This section looks for the biaxial strain in the (0001) plane that gives GeSb2Te2S2 (R3m) a minimum direct gap of 0.56 eV, allowing a tolerance of 0.01 eV. The calculations were carried out with LDA in CP2K. All structures had first been relaxed with rev-vdW-DF2, and these relaxed structures were then used for the calculations. Only a fixed set of settings was available for the calculations, namely 0, +1, +2 and +3 %, so the answer has to be one of these.

The first run, at 0 %, gives 0.65 eV. The first run used the setting at one end of the available range, and the value it gave was too high. This meant that only the settings on one side of it were left to try, so the next run used +1 %, which gave 0.58 eV.

The change was in the right direction but too small, so a run was made further along at +2 %, giving 0.53 eV. Although 0.56 eV falls between the results for the adjacent settings +1 % and +2 %, neither result is within the tolerance, so no suitable setting was found. The best available is +1 %, which gives 0.58 eV. A linear estimate between the two places the target at about +1.4 %.